For Li4ZnAg2Ge (R3m), the goal is a volume per atom of 14.78 Å³, with a tolerance of 0.01 Å³. The setting to vary is the strain along [0001] under uniaxial stress, and each run is a PBEsol calculation in VASP 6.6.1. The available runs cover -0.75, 0, +0.75 and +1.5 % and nothing in between.

The search opens at +0.75 %, where the result is 14.85 Å³.

It is known that stretching a crystal usually gives it more volume. With the current value too high, the search moves to -0.75 % and obtains 14.71 Å³.

Treating the change between the last two runs as linear, we expect the target near 0.00 %. The run at 0 %, the nearest available, gives 14.78 Å³.

The value meets the target of 14.78 Å³ within the tolerance. The search is complete after three runs.